To identify, among 12 bismuth-doped crystals, a crystal with a change in volume per atom of 8.849 % to within 0.100 %, HISS calculations in the unnamed code are carried out for one candidate after another.

For each candidate the distance to the site's neighbours has been computed before, and the results are set out here.

```
candidate    crystal structure                      defect  mean distance to neighbours (Å)
Al                         fcc  Bi-doped, cell of 36 atoms                            2.992
CaSiO3        cubic perovskite  Bi-doped, cell of 40 atoms                            2.028
HfC                  rock salt  Bi-doped, cell of 32 atoms                            2.375
CuAgHgSiSe4                I-4  Bi-doped, cell of 32 atoms                            2.832
Ag3AsS4                 Pmn2_1  Bi-doped, cell of 32 atoms                            2.434
MoP                    WC type  Bi-doped, cell of 36 atoms                            2.645
Cu3AsSe4                 I-42m  Bi-doped, cell of 32 atoms                            2.594
Mg2SiO4                  P-3m1  Bi-doped, cell of 42 atoms                            2.065
Mo3Sn                    Pm-3n  Bi-doped, cell of 32 atoms                            2.854
ScInTe2                    R3m  Bi-doped, cell of 28 atoms                            3.030
BaZnPdSb2               P4/nmm  Bi-doped, cell of 30 atoms                            2.839
Y2Si2O7                 P2_1/m  Bi-doped, cell of 44 atoms                            2.050
```

The choice is guided by earlier results for bismuth-doped crystals, in which the change in volume per atom is mostly smaller where the distance to the site's neighbours is larger.

First in line is Bi-doped Mo3Sn, with a calculated change in volume per atom of 0.544 %.

The value lies below the target, and Bi-doped CaSiO3, whose distance to the site's neighbours of 2.028 Å is smaller, is tried next. The result is 8.873 %.

This is the crystal that was sought, and the search ends after two runs.